Here we search among 17 tin-doped crystals for a crystal with a change in volume per atom of -1.10 %, give or take 0.20 %. Each candidate is calculated separately with PBE+D3(BJ) in VASP 6.6.1.

For each candidate we also know the distance to the site's neighbours from previous calculations. These values are collected in the following table.

| candidate | crystal structure | defect | mean distance to neighbours (Å) |
|---|---|---|---|
| HfS2 | CdI2 type | Sn-doped, cell of 27 atoms | 2.576 |
| Ga3InSe3S | P3m1 | Sn-doped, cell of 32 atoms | 2.645 |
| GaIn3S4 | P3m1 | Sn-doped, cell of 32 atoms | 2.669 |
| Sb2Te2S | P1 | Sn-doped, cell of 30 atoms | 2.680 |
| Sb2TeSeS | R3m | Sn-doped, cell of 35 atoms | 2.723 |
| Bi2Sb2Te5Se | Cm | Sn-doped, cell of 30 atoms | 3.111 |
| Al3InO6 | R3 | Sn-doped, cell of 40 atoms | 2.088 |
| GaSe | P6_3/mmc | Sn-doped, cell of 32 atoms | 2.642 |
| Bi2TeSe2 | R-3m | Sn-doped, cell of 35 atoms | 3.001 |
| AlBPN | P-6m2 | Sn-doped, cell of 36 atoms | 1.995 |
| BiSb3Te2Se4 | Pm | Sn-doped, cell of 30 atoms | 2.821 |
| MoSeS | C2/m | Sn-doped, cell of 24 atoms | 2.600 |
| VBiS4 | P-6m2 | Sn-doped, cell of 24 atoms | 2.581 |
| Al2Cu2Bi2S3Cl8 | P6_3/m | Sn-doped, cell of 34 atoms | 2.824 |
| Bi2Sb2Te3Se3 | R3m | Sn-doped, cell of 30 atoms | 2.933 |
| BiSbS2I2 | Pmc2_1 | Sn-doped, cell of 24 atoms | 2.631 |
| LiTi3S6 | P-3m1 | Sn-doped, cell of 30 atoms | 2.575 |

A helpful pattern comes from earlier results for tin-doped crystals: when the distance to the site's neighbours is larger, the change in volume per atom is mostly smaller. We use this to decide where to look.

We begin with Sn-doped LiTi3S6, whose change in volume per atom comes out as 3.68 %.

The result is too high. Following our rule, we turn to Sn-doped Bi2TeSe2, which has a larger distance to the site's neighbours of 3.001 Å, and obtain -0.88 %.

Since the result is too high, the next candidate should have a larger distance to the site's neighbours. Sn-doped Bi2Sb2Te5Se, at 3.111 Å, gives -0.98 %.

Sn-doped Bi2Sb2Te5Se meets the target with -0.98 %, so the search ends after three runs.